Which of 13 crystals of four elements has a band gap of 2.531 eV, within 0.200 eV? We calculate the band gap one candidate at a time with r2SCAN in GPAW. The structures were relaxed beforehand with PBEsol.

The mean atomic mass of each candidate is already known:

| candidate | mean atomic mass (u) |
|---|---|
| Al6GaBN8 (Pm) | 22.16 |
| Sr2Hf2SiCl5 (Immm) | 73.76 |
| Li2MoSnO6 (R3) | 32.45 |
| GaCu2AgTe4 (I-42m) | 101.89 |
| NiCuSe2S2 (P2/m) | 57.38 |
| SrLi4Se2I2 (P4/mmm) | 58.57 |
| AlGaIn2Sb4 (I-42m) | 101.67 |
| YTaSi2O8 (I-4) | 37.83 |
| AlGaCu2Te4 (I-4) | 91.77 |
| AlBPN (R3m) | 20.69 |
| Al4Ga2SbAs5 (P3m1) | 61.98 |
| VPbCO (P3m1) | 71.54 |
| Ga3InAs2P2 (Cm) | 66.97 |

For crystals of four elements, those with a higher mean atomic mass mostly have a smaller band gap. We use this to choose the next candidate. First candidate: Al4Ga2SbAs5, with 0.316 eV. The value is below the target. We move to a lower mean atomic mass and try Al6GaBN8 (22.16 u), which gives 4.416 eV. From the last two results, a straight line gives about 40.47 u for the mean atomic mass. We take YTaSi2O8 (37.83 u) and get 3.918 eV. This is too high, so we pick a crystal with a higher mean atomic mass: SrLi4Se2I2, at 58.57 u. It gives 2.490 eV. That matches 2.531 eV. The search ends after four runs.